Among 13 crystals that contain palladium, we seek one with a mean nearest-neighbour distance of 2.4324 Å within 0.0100 Å. The mean nearest-neighbour distance is calculated for one candidate at a time with PBEsol in the unnamed plane-wave code.

The candidates and their known mean atomic mass are listed as follows.

| candidate | mean atomic mass (u) |
|---|---|
| TaNbPd2 (Pmma) | 121.7 |
| InCuPd2 (P4/mmm) | 97.8 |
| LaPd2Pt3 (Cmmm) | 156.2 |
| Co5Pd (P-3m1) | 66.8 |
| TaPd3Rh5 (Imm2) | 112.8 |
| PdSi (Pnma) | 67.3 |
| CrPd3Pt (Cm) | 113.3 |
| Ag5PdSn2 (Pm) | 110.4 |
| TiPd6Si3Ge3 (P-6m2) | 76.0 |
| NiPdSi2 (P2_1) | 55.3 |
| Pd5PtC2 (C2) | 93.9 |
| InCu4Pd (F-43m) | 79.2 |
| Pd4Mo (R-3m) | 104.3 |

The choice of the next candidate is informed by earlier results for crystals that contain palladium, in which the mean nearest-neighbour distance tends to be larger where the mean atomic mass is higher.

For the first candidate, TiPd6Si3Ge3, the calculation yields 2.5039 Å. With the result too high, Co5Pd is selected for its lower mean atomic mass (66.8 u). Its calculated value is 2.4396 Å. This identifies the crystal sought, and no further candidates need to be examined.